Finding the number of layers at which SnSe2 (P6_3mc) reaches a chosen minimum direct gap

Problem: at which number of layers does the minimum direct gap of SnSe2 (P6_3mc) reach 1.526 eV, within 0.030 eV? We answer this with HSE06@PBE calculations in GPAW 26.7.0. Structural relaxation was not part of these runs: it had been done before with PBE+D3(BJ). Calculations are available only at the following settings: 1, 2, 3 and 5 layers.

To start, we try 1 layer, which gives 1.766 eV. Here the first result is too high, and it came from an extreme setting. That leaves settings on one side only. Taking 2 layers next, we obtain 1.506 eV. This is within the tolerance, so the search ends.